We are looking for a crystal among 11 crystals that contain germanium whose density is 7.63 g/cm³ to within 0.20 g/cm³. The density is calculated for one candidate after another, using SCAN in GPAW 26.7.0.

The mean atomic mass is already known for every candidate and is listed in the table below.

```
candidate	structure	mean atomic mass (u)
Ru4SiGe3	R3	81.28
Si3Ge4Sn	P3m1	61.69
SiGe	zinc blende	50.36
Si2Ge	I-4m2	42.93
GeSiC2	R3m	31.18
CoNiSiGe	Pmm2	54.59
GeTe	rock salt	100.11
HfNiGe	half-Heusler	103.27
Au2GeS3	Imm2	93.79
TaGe	zinc blende	126.79
CoGe2	fluorite	68.06
```

Our choice was guided by earlier results for crystals that contain germanium, which show that those with a higher mean atomic mass mostly also have a higher density.

We start with TaGe. Its density is 8.73 g/cm³.

This is too high, so we next take a crystal with a lower mean atomic mass: HfNiGe, whose mean atomic mass is 103.27 u. It gives 10.65 g/cm³.

The result for HfNiGe does not fit the rule of thumb, since it lies further from the target than before. More than the mean atomic mass must play a part, so we keep searching. We need to bring the value down, so the next crystal should have a lower mean atomic mass. We pick CoGe2 (68.06 u) and get 7.83 g/cm³.

With this result the crystal meets the requirement, and the search stops.